The density of MgZn2CdSe4 (Pm) should come to 4.87 g/cm³, within 0.01 g/cm³. I search over the biaxial strain in the (001) plane, with PET-MAD-S 1.6+D3(BJ) in UPET 0.3.1. I can only run the calculation at -0.8, 0, +0.8 and +1.6 %.

I begin with 0 % and get 4.91 g/cm³. The value so far is too high. Since stretching a crystal usually lowers its density, I moved to +0.8 %, which gave 4.87 g/cm³. This is close enough to 4.87 g/cm³. The search ends after two runs.